I had 14 crystals that contain zinc and wanted one with a minimum direct gap of 2.4 eV, give or take 0.1 eV. Using HSE06 in the unnamed code, I calculated the minimum direct gap for one candidate after another. The geometries were relaxed beforehand, using PBEsol.

The mean atomic mass is already known for all candidates, as listed here:

| candidate | structure | mean atomic mass (u) |
|---|---|---|
| ZnHgSeS | P3m1 | 94.25 |
| MgZn4Te5 | R3m | 92.38 |
| Zn4Hg2Te3Se3 | P3m1 | 106.87 |
| MgZn4Cd3O8 | Cm | 46.94 |
| SrZnSn2O6 | R3 | 48.64 |
| Zn7CdO8 | Amm2 | 43.63 |
| ZnHgTeSe | R3m | 118.14 |
| MgZn2O3 | Imm2 | 33.84 |
| Zn3Hg3Te4Se2 | P3m1 | 122.19 |
| ZnSiSbP | I2_12_12_1 | 61.55 |
| Zn2CdHgS4 | P3m1 | 71.50 |
| ZnSiN2 | R3m | 30.37 |
| ZnAu2O4 | I4_1/amd | 74.76 |
| Ba2Zn3As2O2 | I4/mmm | 72.52 |

In earlier results for crystals that contain zinc, a higher mean atomic mass is mostly paired with a smaller minimum direct gap. I used that pattern to decide which candidate to try.

I started with SrZnSn2O6, which gives 3.5 eV. Since the value is too high, I chose ZnAu2O4, with a mean atomic mass of 74.76 u, which is higher. The result is 3.2 eV. The value is too high, so the next candidate has a higher mean atomic mass: ZnHgSeS, at 94.25 u, giving 0.8 eV. The result is below the target, so I picked MgZn4Te5, whose mean atomic mass is lower at 92.38 u. It gives 2.4 eV. So this is the crystal the search was meant to find.